Which of 11 crystals of space group P4/mmm has a band gap of 1.826 eV, within 0.070 eV? Candidates are run in turn with PW91 in SIESTA. Earlier calculations give the following values of formation energy for the candidates.

| candidate | formation energy (eV/atom) |
|---|---|
| LiLaAg2 | -0.13 |
| SrZrAl2O6 | -3.17 |
| Cu2PtW | 0.33 |
| HgSnS2 | -0.51 |
| SrCaSn2O6 | -2.13 |
| MgZrAl2O6 | -2.90 |
| CaZrAl2O6 | -3.16 |
| Sr2ZrTiO6 | -3.34 |
| BaZrAl2O6 | -3.11 |
| FeNi | -0.09 |
| Sr2TiPbO6 | -2.44 |

Guiding rule, from earlier results for crystals of space group P4/mmm: the formation energy and the band gap mostly move in opposite directions, so a higher formation energy points to a smaller band gap.

The first candidate is BaZrAl2O6. Its band gap comes out as 1.658 eV.

The value falls short of the target. Next is Sr2ZrTiO6, which has a lower formation energy (-3.34 eV/atom). Result: 1.785 eV.

That matches the target of 1.826 eV, so this crystal is the one sought. The search is complete after two runs.